Finding the pressure that gives K2ScTlBr6 (Fm-3m) a chosen mean nearest-neighbour distance

At what pressure does the mean nearest-neighbour distance of K2ScTlBr6 (Fm-3m) come to 2.8407 Å, within 0.0090 Å? Calculations with PBEsol in VASP answer this. The available settings are limited to 0, 2, 4 and 8 GPa.

The first run, at 8 GPa, gives 2.7689 Å. Our current value is too low, and pressure usually brings the atoms closer together. The search therefore moves to 2 GPa, which gives 2.8842 Å. The last two runs, joined by a straight line, put the target at roughly 4.3 GPa. At 4 GPa, the closest setting to that, the result is 2.8376 Å. The result falls within the tolerance, so the search is finished after three runs.